Target: uniaxial stress of BeCl2 (CdI2 type) equal to -1.601 GPa (tolerance 0.100 GPa). Varied: strain along [1-100] under uniaxial stress. Method: PBE+D3(BJ), GPAW. Runs exist for -1.6, -0.8, +0.8 and +1.6 % only. Other settings are not covered.

Starting value: 0.692 GPa at +0.8 %. The current value is too high. Since more stretching needs more tensile stress, the next setting is -0.8 %, which gives -0.767 GPa. A straight line through the last two runs reaches the target at about -1.71 %. The nearest available setting is -1.6 %, which gives -1.617 GPa. That lies within the tolerance, so no further runs are made.